To find which of 8 crystals that contain barium reaches a minimum direct gap of 0.98 eV within 0.08 eV, the candidates are calculated one by one with LDA in Quantum ESPRESSO 7.5.

Listed below is the mean atomic mass of each candidate, which is already known.

| candidate | structure | mean atomic mass (u) |
|---|---|---|
| Ba4SrSn5O15 | P4/mmm | 58.8 |
| BaSrZrPbO6 | Pmmm | 61.9 |
| BaCdPF | P4/nmm | 74.9 |
| Ba2YNbO6 | Fm-3m | 55.2 |
| Ba6Na2BiAsO12 | R-3 | 61.2 |
| BaCaHfTiO6 | I-4 | 50.0 |
| BaCd2As2 | P-3m1 | 102.4 |
| Ba2SO | R-3m | 80.7 |

The choice of the next candidate draws on earlier results for crystals that contain barium: there, a higher mean atomic mass mostly accompanies a smaller minimum direct gap. With Ba4SrSn5O15 as the first candidate, the result is 1.69 eV. The result is too high, so the next candidate should have a higher mean atomic mass: BaCdPF, at 74.9 u, which gives 0.94 eV. Here the tolerance is met, and this crystal is the one that was looked for.